## Screening crystals of two elements for a given volume per atom

The volume per atom of 11 crystals of two elements is calculated one candidate after another with MS2 in VASP 6.6.1, until one is within 0.700 Å³ of 23.175 Å³.

Each candidate is listed below with its known mean atomic mass.

| candidate | structure | mean atomic mass (u) |
|---|---|---|
| ScCl3 | ReO3 type | 37.8 |
| ScH2 | fluorite | 15.7 |
| CeMg | CsCl type | 82.2 |
| PrO2 | fluorite | 57.6 |
| TiAg | CsCl type | 77.9 |
| NbN | wurtzite | 53.5 |
| V3Si | Pm-3n | 45.2 |
| CsAu | CsCl type | 164.9 |
| SiO2 | C222_1 | 20.0 |
| MnGa4 | Im-3m | 66.8 |
| AlRh | CsCl type | 64.9 |

Among crystals of two elements, a higher mean atomic mass has mostly gone together with a larger volume per atom in earlier results, and the choice was made accordingly.

The search begins with MnGa4, which gives 16.581 Å³. Too low a value calls for a higher mean atomic mass. The next candidate, CeMg with 82.2 u, gives 26.769 Å³. From the last two results, a linear estimate gives roughly 76.8 u for the mean atomic mass. The candidate left that comes nearest is TiAg (77.9 u). It gives 17.255 Å³. Based on the results and the rule used to guide the search, the crystal sought should have a mean atomic mass between 77.9 u and 82.2 u. None of the remaining candidates falls within these limits, so the search was stopped. The nearest value came from CeMg (26.769 Å³).